Out of 10 crystals that contain nitrogen, one with a Young's modulus of 92.5 GPa is sought, within 10.0 GPa. Each candidate is calculated in turn with PET-MAD-S 1.6 in UPET 0.3.1. The formation energy of each candidate is known from earlier calculations:

| candidate | structure | formation energy (eV/atom) |
|---|---|---|
| Zr5HfC3N3 | Cm | -1.426 |
| AlIn2As2N | Imm2 | -0.289 |
| Sc2AlGa3N6 | P3m1 | -1.065 |
| AlGa5As3N3 | Pm | -0.299 |
| Zr4CN3 | Pm-3m | -1.786 |
| Si4GeSnN8 | Pm | -0.758 |
| HfTi4CN4 | Imm2 | -1.813 |
| HfNbN2 | Pmm2 | -1.520 |
| Li2TaNbN2Cl2 | P3m1 | -1.027 |
| ZrHfTiRuN4 | Pm | -1.388 |

For crystals that contain nitrogen, earlier results show that the Young's modulus is mostly lower where the formation energy is higher. This helps in choosing which candidate to try.

The first candidate is HfNbN2. Its Young's modulus comes out as 469.6 GPa. The result is above the target. A crystal with a higher formation energy is next, AlIn2As2N at -0.289 eV/atom, and it gives 94.0 GPa. That matches the target of 92.5 GPa, so this is the crystal sought. The search stops here.